We search for the strain along [0001] under uniaxial stress that sets the mean nearest-neighbour distance of Ga4In3Sb4As3 (R3m) to 2.619 Å within 0.002 Å. Each run uses PBE in the unnamed code. Calculations are available only at -1.5, 0, +1.5 and +3 %.

The first run, at 0 %, gives 2.633 Å. The result to date is too high. The next step follows from the fact that stretching a crystal usually moves its atoms apart. Setting -1.5 % gives 2.620 Å. It matches 2.619 Å within the tolerance. The search ends after two runs.